At which thickness of a film with (110) faces does the band gap of CdTe (zinc blende) come to 1.92 eV, within 0.01 eV? This is determined with r2SCAN in the unnamed code. The geometries were taken from an earlier relaxation with PBEsol. No settings other than 6.9, 9.2, 11.5 and 13.8 Å were considered in the runs.

Starting at 11.5 Å, a value of 1.80 eV is obtained. The value falls short of the target, but the direction of change cannot be told from a single run. A further run at 13.8 Å gives 1.72 eV. The change moved the value away from the target. A run on the other side, at 9.2 Å, gives 1.92 eV. This result lies within the tolerance, so no further runs are made.

The complete sequence of runs is given in the table below.

| thickness (Å) | band gap (eV) |
|---|---|
| 11.5 | 1.80 |
| 13.8 | 1.72 |
| 9.2 | 1.92 |